Calculations with PBE in SIESTA were used to find the strain along [0001] under uniaxial stress that brings the mean nearest-neighbour distance of ScTiC2 (R-3m) to 2.2223 Å within 0.0006 Å. The computed settings are restricted to -2, -1, 0, +1 and +2 %.

The initial calculation at +2 % yields 2.2288 Å. The value obtained so far is too high, and stretching a crystal usually moves its atoms apart. The search therefore moved to +1 %, where the result is 2.2253 Å. A straight line through the last two runs reaches the target at about +0.1 %. The nearest available setting is 0 %, which gives 2.2224 Å. With this result inside the tolerance, the search is complete. It required three runs.

All runs are summarized in the table below, in the sequence in which they were carried out.

```
strain (%)  mean nearest-neighbour distance (Å)
2                                        2.2288
1                                        2.2253
0                                        2.2224
```